### Tuning the isotopically pure lattice thermal conductivity at 300 K of SnS2 (P6_3mc) through the biaxial strain in the (0001) plane

At which biaxial strain in the (0001) plane does the isotopically pure lattice thermal conductivity at 300 K of SnS2 (P6_3mc) reach 8.28 W/(m K), within 0.20 W/(m K)? We answer this with calculations using rev-vdW-DF2 in VASP 6.6.1. Only a fixed set of settings is available. These are -1, 0, +1 and +2 %.

At 0 %, the first run gives 9.23 W/(m K). We are above the target. With one run, the trend is unknown. The next run is at +2 % and gives 7.11 W/(m K). A linear estimate from the last two runs points to about +0.9 %. We take the nearest setting, +1 %. The result is 8.17 W/(m K). This value is close enough to the target. No further runs are needed.

The following table summarizes each run from the steps above. Rows appear in the order of the calculations.

| strain (%) | lattice thermal conductivity at 300 K, single isotopes (W/(m K)) |
|---|---|
| 0 | 9.23 |
| 2 | 7.11 |
| 1 | 8.17 |